The aim is to find the pressure at which the density of SnPb6S7 (R-3m) reaches 7.434 g/cm³, within 0.030 g/cm³. Calculations with PET-MAD-S 1.6 in UPET are used to answer this. The choice is limited to 0, 1.5, 3 and 4.5 GPa, because runs were possible only at these settings.

The first run, at 0 GPa, gives 7.099 g/cm³. Up to this point the value was too low. It is known that pressure raises the density, so the search moved to 3 GPa and obtained 7.452 g/cm³. This is within the tolerance, so the search ended after two runs.